Using GPAW with LDA, I determine which of 8 crystals of space group P4/nmm has an effective hole mass of 0.89 mₑ, to within 0.02 mₑ, by calculating one candidate after another.

Known values of the band gap, from earlier calculations, for each candidate:

```
candidate  band gap (eV)
BaCuSeF            1.286
PbO                0.985
RbLiS              2.904
BaAgSF             1.415
LiBeAs             0.928
BaCuTeF            0.772
SrAgTeF            1.329
BaCuSF             1.438
```

Guide for the search: among crystals of space group P4/nmm, earlier results show that a larger band gap mostly comes with a larger effective hole mass.

For the first candidate, BaAgSF, the result is 0.72 mₑ. Since the result falls short of the target, I choose BaCuSF, with a larger band gap of 1.438 eV. It yields 0.83 mₑ. With the result below the target, I go to a larger band gap and calculate RbLiS (2.904 eV). It gives 0.98 mₑ. After three runs I end the search here. By the results so far and the rule I followed, the band gap of the wanted crystal should lie between 1.438 eV and 2.904 eV. None of the remaining candidates has a value in that range. The nearest I came was 0.83 mₑ, for BaCuSF.